Using PET-OMAD-S+D3(BJ) in UPET 0.3.1, we calculate the in-plane stress of MgZnO2 (P3m1) at several settings of the biaxial strain in the (10-10) plane, looking for the one that gives -3.172 GPa within 0.300 GPa. Runs are available at -2, -1, +1 and +2 % and at no other settings.

To begin, we try +1 %. The result is 1.556 GPa. Our current value is too high. Because more stretching needs more tensile stress, the next run uses -1 %, and the result is -1.550 GPa. From a linear estimate through the last two runs we get about -2.0 %, so we run at the nearest available setting, -2 %. It gives -3.059 GPa. That result is close enough to -3.172 GPa, and we can stop.